## Finding the biaxial strain in the (0001) plane that gives Li2TaNbO6 (R3) a chosen density

What biaxial strain in the (0001) plane gives Li2TaNbO6 (R3) a density of 5.795 g/cm³, within 0.020 g/cm³? SevenNet-l3i5+D3(BJ) calculations in SevenNet 0.13.0 provide the answer. The choice is limited to -2, -1, 0, +1 and +2 %, since runs are possible only there.

Starting at -1 %, the value is 6.037 g/cm³. The value so far is too high. Since stretching a crystal usually lowers its density, the next setting is 0 %, which gives 5.958 g/cm³. The last two runs, joined by a straight line, point to about +2.1 %. At +2 %, the nearest available setting, the value is 5.805 g/cm³. This meets the target of 5.795 g/cm³ within the tolerance after three runs.